# Selecting from crystals that contain nitrogen by target maximum zone-centre phonon frequency without LO shift

One candidate at a time, the maximum zone-centre phonon frequency without LO shift of 11 crystals that contain nitrogen is calculated with PET-OMAD-S in UPET until one comes to 653.4 cm⁻¹ within 20.0 cm⁻¹.

The table gives the known mean atomic mass for every candidate.

| candidate | structure | mean atomic mass (u) |
|---|---|---|
| InTlN2 | Cm | 86.80 |
| Zr2Nb2MoN5 | R3m | 53.42 |
| LuInN2 | P4/mmm | 79.45 |
| Al6P5N | P31m | 27.56 |
| CuPN2 | I-42d | 30.63 |
| Al3Ga3P5N | Pmm2 | 38.25 |
| B3Sb2N5 | R3m | 34.60 |
| Ga3In5N8 | P-4 | 55.96 |
| Sb4N5 | I4/m | 61.90 |
| YAl4GaN6 | P3m1 | 29.22 |
| Ti2TaC2N | P-3m1 | 52.45 |

In crystals that contain nitrogen, as earlier results show, a lower maximum zone-centre phonon frequency without LO shift mostly accompanies a higher mean atomic mass. The search uses this as a guide.

First comes CuPN2. Its maximum zone-centre phonon frequency without LO shift is 959.3 cm⁻¹. Too high, so the search moves to a higher mean atomic mass and takes Sb4N5, with 61.90 u. The result is 447.6 cm⁻¹. Drawing a straight line through the last two points gives a mean atomic mass of roughly 49.32 u. Nearest among the rest is Ti2TaC2N (52.45 u), yielding 697.7 cm⁻¹. A linear estimate from the last two results places the target near a mean atomic mass of 54.12 u. The closest remaining candidate is Zr2Nb2MoN5, at 53.42 u, which gives 571.7 cm⁻¹. Search closed without a match. On the results so far and the rule guiding the search, the wanted crystal should have a mean atomic mass between 52.45 u and 53.42 u, but none of the untried candidates falls within that range. The nearest result was that of Ti2TaC2N, at 697.7 cm⁻¹.